**Selection of crystals that contain indium by band gap**

Which of 12 crystals that contain indium has a band gap of 0.4 eV, within 0.1 eV? The band gap is calculated for one candidate at a time with TPSS in VASP 6.6.1. Before these calculations, the structures were relaxed with PBE.

Known values of mean atomic mass for the candidates are as follows.

| candidate | structure | mean atomic mass (u) |
|---|---|---|
| In4SbAs2P | R3m | 95 |
| AlIn2As3 | P3m1 | 80 |
| Ga2InSb3 | Imm2 | 103 |
| Al3InP4 | R3m | 40 |
| AlGa2In2Sb5 | Cm | 100 |
| TaInS2 | P6_3/mmc | 90 |
| LaIn2BO6 | R32 | 48 |
| InTe | Pnnm | 121 |
| Al4GaInN6 | Cm | 31 |
| In4BSb4As | R3m | 103 |
| ScInO3 | C2/m | 42 |
| Al2Ga2InP5 | Imm2 | 46 |

Earlier results for crystals that contain indium show that those with a higher mean atomic mass mostly have a smaller band gap, which guides the choice of candidates.

ScInO3 is taken first and gives 2.9 eV. To lower the result, InTe, with a higher mean atomic mass of 121 u, is calculated next: 0.4 eV. This meets the target of 0.4 eV within the tolerance, so the crystal is the one looked for.